## Value of the pressure for a chosen density in Si3Ge4Sn2C (R3m)

Which pressure gives Si3Ge4Sn2C (R3m) a density of 4.85 g/cm³, within 0.02 g/cm³? Runs with GFN1-xTB in tblite settle the question. Calculations are available only at the following settings: 0, 2, 4 and 6 GPa.

At 0 GPa, the first run yields 4.67 g/cm³.
It is known that pressure raises the density. As the value is too low, the search moves to 4 GPa and obtains 4.96 g/cm³.
A linear estimate from the last two runs points to about 2.5 GPa. The closest setting available is 2 GPa, which gives 4.85 g/cm³.
The value falls inside the tolerance around the target, 4.85 g/cm³, and the search ends.

All runs, in the order performed, are collected in the table below.

```
pressure (GPa)  density (g/cm³)
0                          4.67
4                          4.96
2                          4.85
```